## Finding a target effective electron mass among crystals of space group Cm

You wanted to know which of the 9 crystals of space group Cm has an effective electron mass of 0.346 mₑ, within 0.010 mₑ. Since the effective electron mass has to be calculated for one candidate at a time, I ran them one after another with PBEsol in Quantum ESPRESSO.

From earlier calculations, the band gap of each candidate is already known, as the table below shows.

```
candidate   band gap (eV)
Zn2PbTe2Se          0.363
YSc2InO6            3.234
AlGa2P2N            0.325
Ga2B3N5             2.851
ScAl2B5N8           2.227
ZrTi3O8             2.289
AlB3P4              0.297
CsRbK2Se6           0.679
Sc4In3N7            1.557
```

The choice was guided by earlier results for crystals of space group Cm, where those with a larger band gap mostly also have a larger effective electron mass.

For CsRbK2Se6, the first one I calculated, the result was 0.512 mₑ. Since the result was above the target, I moved to AlGa2P2N, with a smaller band gap of 0.325 eV, and got 0.128 mₑ. From a straight line through the last two results I estimated a band gap of about 0.526 eV, and Zn2PbTe2Se, at 0.363 eV, was the closest one still untried. Its result was 0.409 mₑ. The short answer is that we did not find it. Everything we have computed points to a band gap between 0.325 eV and 0.363 eV, and the rule guiding the search says the same, yet no remaining candidate sits in that interval. Across all three runs, the result that came closest was that of Zn2PbTe2Se, with 0.409 mₑ.